We seek the strain along [100] under uniaxial stress at which AlBP2 (P-4m2) has a uniaxial stress of 1.9 GPa, within 0.4 GPa. The calculations use PBEsol in VASP. The search is limited to the settings -2, -1, +1 and +2 %.

A run at -1 % comes first. It returns -2.1 GPa.

The value so far is too low. We know that more stretching needs more tensile stress. The next setting is therefore +1 %. It gives 1.9 GPa.

This matches the target of 1.9 GPa within the tolerance. The search ends after two runs.